**Matching a wanted minimum direct gap across crystals of four elements**

Among 11 crystals of four elements, we look for one with a minimum direct gap of 0.473 eV, to within 0.100 eV. Candidates are calculated one after another with optB88-vdW in Quantum ESPRESSO 7.5. The structures used here come from an earlier relaxation with r2SCAN. Known values of the mean atomic mass for the candidates are listed here.

| candidate | mean atomic mass (u) |
|---|---|
| SiGeSnO6 (P2) | 35.05 |
| Mg3Zn3Cd2O8 (Cm) | 38.87 |
| AlGa3TlP5 (R3m) | 59.54 |
| Al4GaAsP4 (R3m) | 37.65 |
| Y6ScInN8 (R-3m) | 50.33 |
| AlGa3InP5 (R3m) | 50.58 |
| HfSiGeO6 (P2) | 41.69 |
| Y6ScGaN8 (R-3m) | 47.51 |
| Zr2HfTiO8 (P-1) | 44.73 |
| K6SbPTe8 (Amm2) | 88.01 |
| TaNb2AsO10 (Pm) | 42.98 |

Earlier results hold a useful trend for crystals of four elements. Their minimum direct gaps mostly fall as their mean atomic masses rise, so a higher mean atomic mass points to a smaller minimum direct gap, and this guides the choice. We start with HfSiGeO6 and obtain 4.526 eV. Too high, so we move to a higher mean atomic mass. For K6SbPTe8, with 88.01 u, the result is 0.290 eV. Below the target: the next choice is AlGa3TlP5, with a lower mean atomic mass of 59.54 u, giving 0.497 eV. The match is within the tolerance, so the search over crystals is complete.